Adjusting the mean nearest-neighbour distance of ZrHf4C5 (R-3m) by varying the biaxial strain in the (0001) plane

Our question concerns ZrHf4C5 (R-3m): for which biaxial strain in the (0001) plane is its mean nearest-neighbour distance equal to 2.3209 Å, within a tolerance of 0.0020 Å? We answer it by calculation, using SIESTA 5.4.2 with PBE. In the present case, a calculation can be run at -2, -1, 0, +1 and +2 % only.

At 0 %, the calculated value is 2.3316 Å. Our result is too high, and we use what is known to decide the next step. As stretching a crystal usually moves its atoms apart, the appropriate setting is −2 %. With it we obtain 2.3091 Å. A straight line through the last two results reaches the target at about −1.0 %. The nearest available setting is −1 %, which gives 2.3204 Å. The result meets the target of 2.3209 Å within the tolerance, and no further runs are needed.